Which of 10 crystals of space group I-42d has a c-axis lattice thermal conductivity at 300 K of 3.64 W/(m K), within 0.50 W/(m K)? We calculated the c-axis lattice thermal conductivity at 300 K one candidate at a time with PET-OMat-S+D3(BJ) in UPET 0.3.1. The candidates and their known mean atomic mass are as follows.

```
candidate  mean atomic mass (u)
ZnSnAs2                      83
CdSnAs2                      95
CuInS2                       61
CuPN2                        31
ZnSnSb2                     107
Zn2TeSe                      84
LiPN2                        16
Cd2TeSe                     108
CdPbAs2                     117
Mg2TeSe                      64
```

The choice is guided by earlier results for crystals of space group I-42d, in which a higher mean atomic mass mostly came with a lower c-axis lattice thermal conductivity at 300 K.

For CuPN2, the first candidate, the c-axis lattice thermal conductivity at 300 K is 17.17 W/(m K).

The value is above the target, and the next candidate therefore has a higher mean atomic mass. For Mg2TeSe, with 64 u, the result is 6.56 W/(m K).

Joining the last two results by a straight line suggests a mean atomic mass of roughly 73 u. The closest remaining candidate is ZnSnAs2, at 83 u, which yields 14.17 W/(m K).

The result for ZnSnAs2 moved away from the target, against the rule of thumb, so the mean atomic mass is clearly not all that counts. We continued the search nonetheless. Since the result is too high, we chose Cd2TeSe, whose mean atomic mass is higher at 108 u, and obtained 3.92 W/(m K).

The result falls within the tolerance, so this is the crystal the search was looking for.